Finding the strain along [010] under uniaxial stress that gives TaNb2V3N6 (Pm) a target mean nearest-neighbour distance

For TaNb2V3N6 (Pm), the mean nearest-neighbour distance should come to 2.1075 Å, within 0.0005 Å. Calculations with PET-OMat-S in UPET determine the strain along [010] under uniaxial stress needed. Calculations are available only at the following settings: -3, -2, -1 and 0 %.

A first calculation at 0 % yields 2.1178 Å.

The value so far is too high. Since stretching a crystal usually moves its atoms apart, the next run moves to -1 %, which gives 2.1157 Å.

Continuing in the same direction, the run at -3 % yields 2.1072 Å.

Here the result meets the tolerance, and the search ends.